Matching a wanted band gap across crystals that contain barium

This workflow searches 9 crystals that contain barium for one whose band gap equals 1.916 eV to within 0.100 eV, calculating candidates one after another with PBE in SIESTA.

The following table gives the formation energy of the candidates, taken from calculations made earlier.

| candidate | structure | formation energy (eV/atom) |
|---|---|---|
| BaFe2SnO6 | P4/mmm | -1.6037 |
| BaSrTi2O6 | Amm2 | -3.0640 |
| BaCdSeO | Pm | -1.6249 |
| BaSrCa2F8 | P2/m | -4.1801 |
| Ba2ScBiO6 | P4/mmm | -2.4110 |
| Ba2CuO3 | Immm | -2.0686 |
| Ba2Hf3PbO9 | P4/mmm | -3.1813 |
| Ba2TaGaO6 | P4/mmm | -2.7761 |
| Ba2CuI2Cl4 | I4/mmm | -1.7728 |

In earlier results for crystals that contain barium, crystals whose formation energy is higher mostly have a band gap that is smaller, which serves as a guide for the selection. Starting the search, BaSrCa2F8 is calculated first and gives 6.521 eV. This is too high, so the next candidate should have a higher formation energy. The choice is Ba2ScBiO6, whose formation energy is -2.4110 eV/atom, and it gives 0.000 eV. Drawing a straight line through the two most recent results places the target near a formation energy of -2.9308 eV/atom. The nearest remaining crystal is BaSrTi2O6, at -3.0640 eV/atom, which yields 1.881 eV. This crystal satisfies the target within the tolerance, which ends the search after three runs.